Searching crystals that contain cadmium for a specified transverse speed of sound

The aim is to identify, among 10 crystals that contain cadmium, a crystal whose transverse speed of sound is 1.753 km/s within 0.060 km/s. Candidates are calculated sequentially with HSE06, using VASP.

The table below lists the volume per atom of each candidate, taken from earlier calculations.

```
candidate    structure  volume per atom (Å³)
CdSiP2           I-42d                 21.21
Cd2SiGeP4          I-4                 21.82
CdSiSb2          I-42d                 30.21
AlCdAgHgTe4        I-4                 33.03
AlCd2AgSe4       I-42m                 26.84
Cd2Si2SbAs3         C2                 25.39
CdSiAs2          I-42d                 23.91
Cd2SeS           I-42d                 27.21
AlCd2AgTe4       I-42m                 33.07
Cd2TeS           I-42d                 30.04
```

Earlier results show that for crystals that contain cadmium the transverse speed of sound is mostly lower when the volume per atom is larger. The choice of candidates follows this trend.

Cd2Si2SbAs3 is calculated first. Its transverse speed of sound is 2.536 km/s.

Since the value exceeds the target, the search moves to a larger volume per atom and takes Cd2TeS (30.04 Å³). Its result is 1.760 km/s.

The value is within the tolerance of the target, so this is the crystal that was looked for, and two runs were needed.